For MoS2 (P6_3/mmc), find the number of layers at which the ionisation energy comes to 5.333 eV within 0.030 eV. Each run is a calculation with revPBE in GPAW. All structures come from an earlier relaxation with PBE+D3(BJ), a different method. Only the following settings are available: 1, 2, 3 and 5 layers.

Run one is made at 1 layer and gives 5.829 eV. Result of the first run: too high, at an extreme setting. That leaves the settings on one side only. Next: 3 layers, which gives 5.244 eV. The target lies between the results at 1 layer and 3 layers, so 2 layers, between the two, comes next and gives 5.348 eV. The search therefore ends here, after three runs, with a result close enough to 5.333 eV.